### Finding the share of Hg replaced by Mg that gives HgTe (zinc blende) a chosen maximum zone-centre vibration frequency

For HgTe (zinc blende), what share of Hg replaced by Mg gives a maximum zone-centre vibration frequency of 298 cm⁻¹ within 7 cm⁻¹? Calculations with WC, done in SIESTA 5.4.2, will tell us. Keep in mind that the search is limited to the settings 0, 25, 50, 75 and 100 %, because runs can only be carried out at these.

At 75 %, the starting point, the calculation yields 276 cm⁻¹. This is too low, and a single run does not tell us which way to go. So we make a second run, at 100 %, which gives 294 cm⁻¹. That is close enough to the target of 298 cm⁻¹, and no further runs were needed. In total the search took two runs.